This search asks at which biaxial strain in the (001) plane TaCuS3 (Pnma) reaches a minimum direct gap of 0.509 eV, within 0.010 eV. GPAW with PBEsol supplies the values. Only the settings -1.2, 0, +1.2 and +2.4 % are available for a run, and the search stays within them.

At 0 %, the first calculation yields 0.338 eV. This is too low, and a single run does not show which way to go. A second run at -1.2 % gives 0.221 eV. Drawing a straight line through the last two results, we expect the target at about +1.8 %. The closest setting we can use is +1.2 %, which yields 0.455 eV. Still not far enough, so the search moves further to +2.4 %, which gives 0.510 eV. This meets the target of 0.509 eV within the tolerance, after four runs in total. Between the runs, the value would equal 0.509 eV exactly at about +2.38 %.

The table below lists every run described above, in the order in which we make them.

| strain (%) | minimum direct gap (eV) |
|---|---|
| 0 | 0.338 |
| -1.2 | 0.221 |
| 1.2 | 0.455 |
| 2.4 | 0.510 |